**Tuning the volume per atom of CoNiSi4 (P4/mmm) by pressure**

We want to find the pressure at which CoNiSi4 (P4/mmm) has a volume per atom of 12.261 Å³, within 0.020 Å³. The runs are done with PBEsol, using VASP. It is worth stating the constraint explicitly: the only settings available for runs are 0, 1.5, 3 and 6 GPa.

We begin at 0 GPa and obtain 12.645 Å³. The value so far is too high. Since pressure lowers the volume per atom, the next setting should lie on the side this indicates, and so we take 3 GPa, which gives 12.446 Å³. A straight line through the last two runs reaches the target at about 5.8 GPa. The nearest available setting is 6 GPa, and it gives 12.264 Å³. This result is within the tolerance, so the search is finished.